For Hf2SN2 (P6_3/mmc), the biaxial strain in the (0001) plane is sought at which the density equals 10.20 g/cm³ within 0.03 g/cm³. All runs use PBEsol in VASP. Of all possible settings, only -4.5, -3, -1.5 and 0 % are covered by calculations.

A first calculation at 0 % returns 10.01 g/cm³. The value so far is too low. Since stretching a crystal usually lowers its density, the next setting is -1.5 %, on the side this points to. It gives 10.20 g/cm³. With that, the result lies within the tolerance, and the search stops after two runs.